Target: a band gap of 3.9 eV, within 0.1 eV, among 12 crystals of space group Cm. Calculations are PBEsol in VASP 6.6.1, one candidate per run.

I collected the formation energy of the candidates from earlier calculations:

```
candidate       formation energy (eV/atom)
Mg2ZnCd3Te2Se4                     -0.7116
YGa5N6                             -0.6994
Mg2ZnHgTe4                         -0.5259
Al2B4Sb2AsP3                        0.0243
Al3Ga3As5P                         -0.3827
Nb3AlC2N2                          -0.5921
MgCd4HgSe3S3                       -0.6313
Al5InSb4As2                        -0.1711
AlIn2B2P5                          -0.1482
Cu4I3Cl                            -0.2922
Ca4IBr7                            -2.1259
Al4In2As3N3                        -0.4479
```

Among crystals of space group Cm, a higher formation energy has mostly gone with a smaller band gap in earlier results, so I let that guide the choice.

The first candidate is Nb3AlC2N2, and its band gap comes out as 0.0 eV.

Below target. Next candidate: Mg2ZnCd3Te2Se4, formation energy -0.7116 eV/atom, which is lower. It gives 0.8 eV.

That is too low, so next is a crystal with a lower formation energy: Ca4IBr7, at -2.1259 eV/atom. It gives 3.9 eV.

This is within tolerance, so the search ends here after three runs.